**The band gap across crystals that contain lead: locating a target value**

The target is a band gap of 0.68 eV ± 0.03 eV. Among 8 crystals that contain lead, candidates are calculated one by one using revPBE (GPAW). Structural relaxation was performed with rev-vdW-DF2 before the property calculations.

The candidates and their known mean atomic mass:

| candidate | structure | mean atomic mass (u) |
|---|---|---|
| GePb6C5 | P3m1 | 114.66 |
| PbSe | zinc blende | 143.09 |
| GeSnPb2C2 | P3m1 | 104.96 |
| Pb8Se7S | Pmmm | 140.15 |
| PbSe | Cmcm | 143.09 |
| PbSe | rock salt | 143.09 |
| Ge5PbC2 | P3m1 | 74.30 |
| GePb8C7 | P3m1 | 113.39 |

The selection is guided by earlier results for crystals that contain lead: in these, mean atomic mass and band gap mostly increase together. The first calculation, for GePb8C7, yields 0.00 eV. The value falls short of the target. PbSe (zinc blende), whose mean atomic mass is higher at 143.09 u, is calculated next. It gives 0.70 eV. With this result, the crystal matching the target of 0.68 eV is found.